Target: a density of 5.05 g/cm³ (within 0.01 g/cm³) for ZrSe2 (R-3m). The biaxial strain in the (0001) plane is varied and each setting is calculated with HSE06+D3 in VASP. The entries for this crystal cover -1.5, -0.75, 0, +0.75 and +1.5 % and no other settings.

A first calculation at 0 % yields 5.16 g/cm³.
So far the value is too high. It is known that stretching a crystal usually lowers its density. Accordingly +1.5 % is tried next and yields 5.05 g/cm³.
This satisfies the tolerance. No more settings are tried.